The aim is to find the pressure at which the change in volume per atom of SiO2 (P6_322) reaches −14.4 %, within 0.5 %. Calculations with PBE in Quantum ESPRESSO are used to answer this. Calculations are available only at the settings 2, 4, 6 and 8 GPa.

A first calculation at 6 GPa gives a value of −12.3 %. A second point is needed, as the value is too high but one run cannot show which way to go. At 4 GPa, the result is −9.2 %. From the last two runs, a linear estimate puts the target at roughly 7.4 GPa. At 8 GPa, the nearest setting available, the result is −14.7 %. The result falls within the tolerance, which ends the search after three runs.

The complete sequence of runs is shown in the table that follows, from first to last.

| pressure (GPa) | change in volume (%) |
|---|---|
| 6 | −12.3 |
| 4 | −9.2 |
| 8 | −14.7 |